This section asks what thickness of a film with (11-20) faces brings the electron affinity of Al2SbP (R3m) to 4.37 eV. A tolerance of 0.04 eV applies, and the calculations use HSE06 in the unnamed plane-wave code. The atomic positions and cell shapes had been optimised with PBEsol in advance. Runs can be carried out at 6.2, 10.3, 14.4 and 18.5 Å, and at no other setting.

Starting at 18.5 Å, the calculation returns 4.22 eV. The opening run, at an outermost setting, returned a value below the target. All remaining candidates lie on one side of it. The search continues with 10.3 Å, which gives 4.43 eV. The target lies between the results at 10.3 Å and 18.5 Å. The next run is therefore at 14.4 Å, between the two. It gives 4.34 eV. The target of 4.37 eV is thus met within the tolerance. The search ends after three runs.

All runs discussed so far are collected in the following table, in the order of their execution.

| thickness (Å) | electron affinity (eV) |
|---|---|
| 18.5 | 4.22 |
| 10.3 | 4.43 |
| 14.4 | 4.34 |